At which biaxial strain in the (001) plane does the volume per atom of ZrSnPb2O6 (Pm) reach 14.55 Å³, within 0.02 Å³? You answer this with r2SCAN calculations in VASP 6.6.1. Only the settings -0.75, 0, +0.75 and +1.5 % are available for runs.

Run one uses 0 % and returns 14.27 Å³. So far the result is too low. We know that stretching a crystal usually gives it more volume. This tells us which side to search, and the next run uses +0.75 %, which gives 14.40 Å³.

A straight line through the two latest points meets the target at roughly +1.62 %. At +1.5 %, the nearest setting, the result is 14.54 Å³. This lies within the tolerance, so the search stops.